This search goes through 12 crystals of space group C2, calculating the band gap of each in turn with PBE in GPAW 26.7.0 with local orbitals, until one reaches 2.61 eV within 0.20 eV. Prior to these calculations, r2SCAN was used to relax the structures. For guidance, the known mean atomic mass of each candidate appears in the following table.

| candidate | mean atomic mass (u) |
|---|---|
| HfTi3Si4Ge4 | 60.41 |
| SiGe2SnO8 | 35.00 |
| YInSi2O7 | 33.81 |
| SiSn3O8 | 42.68 |
| ZrTi3Si4Ge4 | 53.14 |
| AuPdSn4Bi4 | 161.41 |
| YScSi2O7 | 27.46 |
| Ti3NbSi4Ge4 | 53.28 |
| SiGe3O8 | 31.16 |
| TiSn2O6 | 42.36 |
| SiGeSn2O8 | 38.84 |
| Ti3TaSi4Ge4 | 60.62 |

For crystals of space group C2, a higher mean atomic mass has mostly gone with a smaller band gap in earlier results. The choice is guided by that. Starting with HfTi3Si4Ge4 gives 0.00 eV. Below target, so the search moves to a lower mean atomic mass: YScSi2O7 at 27.46 u gives 4.56 eV. Drawing a straight line through the last two points suggests a mean atomic mass of roughly 41.55 u, so TiSn2O6 (42.36 u) is next. It gives 2.75 eV. This crystal is the one sought, matching 2.61 eV. The search ends after three runs.